# Matching a wanted maximum lasting d-shell moment within crystals that contain palladium

Among 8 crystals that contain palladium, one with a maximum lasting d-shell moment of 0.987 μB, within 0.060 μB, is sought. Calculations use PBEsol+DMFT in w2dynamics, for one candidate at a time. A separate relaxation with r2SCAN gave the crystal structures used here. The DMFT results are for the paramagnetic state at 600 K.

The following table lists the maximum instantaneous d-shell moment of the candidates. All values come from earlier calculations.

```
candidate,structure,max. instantaneous moment of a d shell (μB)
Ta2PdO6,P4_2/mnm,1.72
PdPtTe4,P-3m1,0.82
SrPd2Ge2,I4/mmm,0.71
Ti2Pd,I4/mmm,1.66
Fe3Ni7PdPt,Pmmm,2.86
ZnPdO2,R-3m,0.94
BaPdSe3,P6_3/mmc,0.88
PdPb,NiAs type,0.70
```

Earlier results for crystals that contain palladium show that those with a larger maximum instantaneous d-shell moment mostly have a larger maximum lasting d-shell moment. This guides the choice of candidate.

PdPtTe4 is calculated first. It gives 0.044 μB. The value falls short of the target. A larger maximum instantaneous d-shell moment is called for. Ti2Pd has 1.66 μB and gives 0.109 μB. Too low. The next candidate should have a larger maximum instantaneous d-shell moment. Fe3Ni7PdPt, at 2.86 μB, gives 2.685 μB. This is too high. So a crystal with a smaller maximum instantaneous d-shell moment is next: Ta2PdO6, with a maximum instantaneous d-shell moment of 1.72 μB. It gives 1.606 μB. No crystal was found. The window for the maximum instantaneous d-shell moment was 1.66 μB to 1.72 μB. This window follows from the data and from the rule behind the search. None of the untried candidates falls inside it. The closest result was 1.606 μB, for Ta2PdO6.